To find the biaxial strain in the (001) plane that gives ZrO2 (P4_2/nmc) a birefringence of -0.19 (within 0.01), I ran Quantum ESPRESSO with PBE at several settings. Keep in mind that the settings are limited to 0, +1.2, +2.4 and +3.6 %.

The starting point was 0 %, which gave -0.16.

The first run used a setting at one end of the range, and its value was too high. So only settings on one side are left. Next I tried +1.2 %. It gives -0.19.

This lies within the tolerance of the target. The search took two runs.